Which crystal has a band gap of 4.50 eV, within 0.07 eV? There are 8 crystals of space group Pm-3m that contain hydrogen to choose from. We calculate the band gap for one at a time, with HSE06@PBE in GPAW. Structure relaxation was done earlier, with PBEsol.

We start from the mean atomic mass, which is known for all candidates:

```
candidate  mean atomic mass (u)
Li4H3Cl                     8.3
Na4H3Cl                    16.3
Mg3SbH3                    28.2
Mg3PH3                     15.3
K4H3Br                     29.9
Mg3AsH3                    21.6
CsK3H4                     31.8
NaLi3H4                     6.0
```

Earlier results for crystals of space group Pm-3m that contain hydrogen show that those with a higher mean atomic mass mostly have a smaller band gap. We use this to choose the next candidate. The first candidate is CsK3H4. Its band gap comes out as 3.52 eV. This is too low. So we pick a crystal with a lower mean atomic mass: Mg3AsH3, with 21.6 u. It gives 2.79 eV. For Mg3AsH3 the value moved the wrong way. The rule of thumb fails here. The mean atomic mass alone does not decide the result. We continue. We are too low. A crystal with a lower mean atomic mass should help. NaLi3H4 has 6.0 u and gives 4.49 eV. This crystal is the one we were looking for.